The question is which biaxial strain in the (010) plane gives AlNi (C2/m) a mean nearest-neighbour distance of 2.411 Å, within a tolerance of 0.002 Å. Each step is a calculation with PET-MAD-S 1.6, carried out in UPET 0.3.1. Runs are available at -2, -1, 0, +1 and +2 % and at no other settings.

The search begins at +2 %, where the result is 2.443 Å.

So far the result is too high. Physics offers a guide here: stretching a crystal usually moves its atoms apart. Following that hint, the next run uses 0 % and yields 2.423 Å.

A straight line through the last two runs reaches the target at about −1.2 %. The nearest available setting is −1 %, which gives 2.410 Å.

That is within the tolerance, so the search ends there, after three runs.

Gathered in one place, the runs look like this, listed from first to last.

| strain (%) | mean nearest-neighbour distance (Å) |
|---|---|
| 2 | 2.443 |
| 0 | 2.423 |
| −1 | 2.410 |